The question taken up next concerns Si2GeSn3N8 (Pm): which share of Sn replaced by Hf gives it a band gap of 2.160 eV, to within 0.040 eV? It is settled by calculations with PBEsol in VASP 6.6.1. Calculations are available at 0, 33.3, 66.7 and 100 % and at no other settings.

We begin at 66.7 %, where the calculation yields 1.970 eV. Because one result cannot indicate the direction, and this one lies below the target, a second point at 33.3 % is calculated. It comes out at 1.371 eV.

Having gone in the wrong direction, the search continues on the opposite side at 100 %, where the result is 2.146 eV. This lies within the tolerance of the target, and the search ends after three runs.

The complete sequence of runs, as carried out, is summarised in the following table.

| share replaced (%) | band gap (eV) |
|---|---|
| 66.7 | 1.970 |
| 33.3 | 1.371 |
| 100 | 2.146 |